The question here is at which pressure the density of Al2CuIr (P4/mmm) reaches 10.000 g/cm³, to within 0.020 g/cm³. We answer it with PBEsol calculations in VASP. Only the settings 0, 2, 4 and 8 GPa are available for runs.

At 0 GPa, the first value obtained is 9.782 g/cm³.

So far the result is too low, and we know that pressure raises the density. That points to 4 GPa as the next setting. It gives 9.992 g/cm³. This meets the target of 10.000 g/cm³ within the tolerance, so no further runs are needed.